Which of 13 crystals that contain gallium has a minimum direct gap of 3.447 eV, to within 0.100 eV? Candidates are calculated one after another with AM05 in VASP 6.6.1. The crystal structures had been relaxed with PBEsol before these calculations were performed. For all candidates, the mean atomic mass is available in advance, as shown below.

| candidate | mean atomic mass (u) |
|---|---|
| GaN (zinc blende) | 42 |
| GaBO3 (R-3c) | 26 |
| YGaO3 (R32) | 41 |
| ScAl2GaO6 (R3) | 26 |
| Ga3PO7 (R3m) | 32 |
| ScGaN2 (P3m1) | 36 |
| Ga4InAs2P3 (R3m) | 64 |
| LiGaS2 (Pmn2_1) | 35 |
| Ga3As2P (P3m1) | 65 |
| Ga2HgTe4 (I-4) | 121 |
| ScZnGaO4 (R3m) | 35 |
| ScGaN2 (R-3m) | 36 |
| AlGa2In3As6 (C2) | 80 |

Previous results for crystals that contain gallium suggest that the minimum direct gap is mostly smaller when the mean atomic mass is higher, and the candidates are chosen accordingly. The first candidate is ScGaN2 (R-3m), whose minimum direct gap comes out as 1.206 eV. Too low. The search turns to ScAl2GaO6, whose mean atomic mass of 26 u is lower, and finds 4.838 eV. A straight line through the last two results puts the target at a mean atomic mass of about 30 u. Among the remaining candidates, Ga3PO7 comes nearest, with 32 u, and it gives 3.505 eV. The result is within the tolerance, and the search ends with this crystal.